The target is a lattice parameter b of 12.80 Å for SeC2S2N2 (Pnma), with a tolerance of 0.02 Å. The setting varied is the pressure. Each run uses r2SCAN+D4 in the unnamed plane-wave code. Calculations are available only at 0, 0.5, 1 and 1.5 GPa.

Run 1 is at 0 GPa and gives 12.95 Å.

A result that is too high calls for a change of setting. The change is chosen because pressure usually shortens the lattice parameters. 0.5 GPa is taken next. It yields 12.80 Å.

This is within the tolerance. The search ends here.